This search targets a band gap of 3.175 eV, within 0.008 eV, for Ba3MgNb2O9 (P-3m1). The variable is the strain along [0001] under uniaxial stress, and r2SCAN calculations in VASP supply each value. Runs are available at -3.6, -2.4, -1.2 and 0 % and at no other settings.

The search starts at 0 %, where the result is 3.280 eV. With the first run at the edge of the range and its value too high, every remaining candidate lies on one side. The search turns to -1.2 % and obtains 3.235 eV. A straight line through the last two runs reaches the target at about -2.8 %. The nearest available setting is -2.4 %, and it gives 3.178 eV. This is within the tolerance of the target value, so the search ends.